We have 9 crystals that contain nitrogen and want one whose Young's modulus is 282.1 GPa, give or take 10.0 GPa. The Young's modulus is calculated with VASP 6.6.1 at the PBEsol level, one crystal at a time.

Before we begin, it helps to look at the formation energy of each candidate, known from earlier calculations.

```
candidate          formation energy (eV/atom)
Sc2AlGaN4 (Cm)                        -1.3556
Y3CdN (Pm-3m)                         -0.9651
AgAu2N (P4/mmm)                        0.7362
Zr2SiN3 (P-3m1)                       -1.2579
Mg2CdC3N6 (C2/m)                      -0.4462
SrZnNF (P4/nmm)                       -1.6123
GaN (NiAs type)                       -0.0528
ScAlGa2N4 (P-42m)                     -1.0463
Sc3GaN4 (Cmmm)                        -1.5678
```

A helpful pattern from earlier results on crystals that contain nitrogen is that a higher formation energy usually comes with a lower Young's modulus. We follow it when choosing.

1. The search starts with Sc2AlGaN4, for which we obtain 339.2 GPa.
2. Since the value is too high, we look for a higher formation energy. Y3CdN has -0.9651 eV/atom, and its result is 152.4 GPa.
3. The last two results define a straight line that reaches the target at a formation energy of about -1.2362 eV/atom. Zr2SiN3, with -1.2579 eV/atom, is the closest of the remaining crystals, and it gives 327.1 GPa.
4. A straight line through the last two results puts the target at a formation energy of about -1.1825 eV/atom. Of the crystals left, ScAlGa2N4 comes nearest, with -1.0463 eV/atom, and it gives 195.4 GPa.

Let us take stock after four runs. The results and the rule we followed both point to formation energy between -1.2579 eV/atom and -1.0463 eV/atom for the crystal we are looking for. Unfortunately, no untried candidate lies in that window, and so we stop. For the record, Zr2SiN3 came closest, with 327.1 GPa.